Finding the biaxial strain in the (111) plane that gives VPt3 (Cu3Au type) a chosen density

At which biaxial strain in the (111) plane does the density of VPt3 (Cu3Au type) reach 17.69 g/cm³, within 0.02 g/cm³? Calculations with PET-OMat-S in UPET answer this. Only the settings -1.5, -1, -0.5 and 0 % are available for runs.

The first run, at 0 %, gives 17.58 g/cm³. It is known that stretching a crystal usually lowers its density. As the value obtained so far is too low, the search moves to -0.5 %, and the result there is 17.69 g/cm³. Since this falls within the tolerance, the search is complete after two runs.